Among 9 crystals of 5 elements, we look for one with an effective hole mass of 0.312 mₑ within 0.070 mₑ, calculating the effective hole mass with PBEsol in the unnamed plane-wave code for one candidate at a time.

The table below collects the band gap of every candidate from earlier calculations.

| candidate | band gap (eV) |
|---|---|
| MgCdGeSnO6 (R3) | 1.599 |
| Al2GaInCu4O8 (C2/m) | 1.231 |
| Ga4Cu2P2SeS3 (C2) | 0.353 |
| SrCa2Ga3Ge3H3 (R3) | 0.330 |
| Cu2SeC2SN2 (Pm) | 1.968 |
| Zn4Cd8Te4Se3S5 (P1) | 0.636 |
| TiZn3NiSiO8 (R3m) | 1.293 |
| SrHfTiPbO6 (Pmmm) | 2.261 |
| ZrHfTiGeO8 (I-4) | 3.268 |

Earlier results establish a rule that holds for crystals of 5 elements: the band gap and the effective hole mass mostly rise together. This rule steers the search.

The first candidate is Ga4Cu2P2SeS3, and its effective hole mass comes out as 0.232 mₑ. The value falls short of the target, so we move to Zn4Cd8Te4Se3S5, whose band gap of 0.636 eV is larger. It gives 0.240 mₑ. A straight line through the last two results puts the target at a band gap of about 3.183 eV. Of the remaining candidates, ZrHfTiGeO8 comes closest, with 3.268 eV, and gives 2.069 mₑ. This is too high, so we turn to a crystal with a smaller band gap: Al2GaInCu4O8, with 1.231 eV, which gives 1.051 mₑ. None of the untried candidates has a band gap between 0.636 eV and 1.231 eV, the range in which the results so far and the search rule place the wanted crystal. The search therefore ends after four runs without finding it. The closest value belongs to Zn4Cd8Te4Se3S5, at 0.240 mₑ.